Setting the density of ZnCd2Te3 (C2) by share of Te replaced by S

At which share of Te replaced by S does the density of ZnCd2Te3 (C2) reach 5.81 g/cm³, within 0.04 g/cm³? Calculations with PET-MAD-S 1.6+D3(BJ) in UPET are used to find out. The available settings are limited to 0, 16.7, 50, 83.3 and 100 %.

Run one is at 83.3 % and comes out at 4.95 g/cm³. Since the result is below the target and one run cannot show the way, the next run is at 50 %. It comes out at 5.37 g/cm³. Using a straight line through the two latest runs, the estimate is about 15 %. The nearest setting available is 16.7 %. Result: 5.70 g/cm³. A linear estimate from the last two runs points to about 6 %. The closest setting we can use is 0 %, and it gives 5.79 g/cm³. This is close enough to 5.81 g/cm³, and the search ends.